## Target density within crystals that contain selenium

The target is a density of 3.2 g/cm³, within 0.1 g/cm³. The candidates are 13 crystals that contain selenium. One candidate at a time is calculated with PET-OMat-S in UPET 0.3.1. For each candidate, the mean atomic mass is known in advance:

\begin{tabular}{lr}
\hline
candidate & mean atomic mass (u) \\
\hline
Sn3PbSe8 (Cmmm) & 100 \\
Sn2Pb2TeSe2S (P4/mmm) & 121 \\
MgZnSe2 (R3m) & 62 \\
Pb3TeSe2 (P-3m1) & 151 \\
Mg6Te5Se (C2/m) & 72 \\
Cd2HgTe2Se (I-4m2) & 127 \\
Mg2ZnCdSe4 (P3m1) & 68 \\
Ag2HgSnSe2S2 (C2) & 95 \\
Cs6ZnSe4 (P6\_3mc) & 107 \\
Cd3Hg2Se5 (I-4m2) & 113 \\
HgAsSe2 (R-3m) & 108 \\
Al2GaInSeS5 (Pm) & 48 \\
LaSe (rock salt) & 109 \\
\hline
\end{tabular}

The choice of candidate follows a rule for crystals that contain selenium. In earlier results, a higher mean atomic mass mostly came with a higher density. The search starts with Cs6ZnSe4. The result is 4.2 g/cm³. The value is too high. The search moves to a lower mean atomic mass. For Ag2HgSnSe2S2, with 95 u, the result is 5.8 g/cm³. The result for Ag2HgSnSe2S2 moved away from the target. This runs against the rule of thumb. So the mean atomic mass is not all that counts. The search goes on. We are above the target, so the next crystal should have a lower mean atomic mass. Al2GaInSeS5 fits, with 48 u, and gives 3.2 g/cm³. The crystal matches the target within the tolerance. No further candidates are needed.